Target: a density of 3.88 g/cm³ for NaI (rock salt), with a tolerance of 0.02 g/cm³. We vary the pressure and calculate each case with SevenNet-l3i5 in SevenNet. Only 0, 0.5, 1 and 1.5 GPa are possible settings for a run here.

The first calculation is at 0 GPa, and it gives 3.57 g/cm³.

We are too low at the moment. We know that pressure raises the density. That points to 0.5 GPa, which gives 3.68 g/cm³.

A straight line through the last two runs reaches the target at about 1.41 GPa. The nearest available setting is 1.5 GPa, and it gives 3.87 g/cm³.

That meets the target: 1.5 GPa, with 3.87 g/cm³, after three runs.